### Screening crystals that contain magnesium for a wanted minimum direct gap

Among 8 crystals that contain magnesium, the goal is a minimum direct gap of 5.031 eV, within 0.100 eV. Candidates are calculated individually with r2SCAN+SOC using the unnamed code. Before these calculations, the structures had been relaxed with a different method, r2SCAN. The mean atomic mass is already known for every candidate, as listed below.

| candidate | structure | mean atomic mass (u) |
|---|---|---|
| Mg2PN3 | Cmc2_1 | 20 |
| Mg2AsN3 | Cmc2_1 | 28 |
| MgZn2Te3 | Cmc2_1 | 90 |
| Mg2Zn2TeS3 | P3m1 | 50 |
| MgZn2O3 | Cmc2_1 | 34 |
| Mg2SbN3 | Cmc2_1 | 35 |
| MgNb2S4 | Pnnm | 48 |
| MgHgTe2 | P3m1 | 120 |

In crystals that contain magnesium, the mean atomic mass and minimum direct gap have tended to move in opposite directions in earlier results: a higher mean atomic mass mostly means a smaller minimum direct gap. That guides the search.

1. The first candidate is Mg2SbN3, with a minimum direct gap of 1.983 eV.
2. Too low, so the next choice is Mg2PN3, whose mean atomic mass is lower at 20 u. The result is 5.078 eV.

This crystal matches the target within tolerance, which ends the search.